The exercise asked at which biaxial strain in the (001) plane the in-plane stress of BaZrTe6 (Amm2) reached 1.71 GPa, within 0.40 GPa. Calculations with PBE+D3(BJ) in the unnamed code were used to answer it. Only -3, -1.5, +1.5 and +3 % were open to calculation, so the answer had to be chosen from among these values.

The first run, at -3 %, gave -5.17 GPa.

Given a value that was too low, and given that more stretching needs more tensile stress, the search moved to -1.5 %. The calculation returned -2.37 GPa.

The linear estimate from the last two runs was about +0.7 %. The closest setting available was +1.5 %, and it gave 1.90 GPa.

The value was within the tolerance of the target, which ended the search.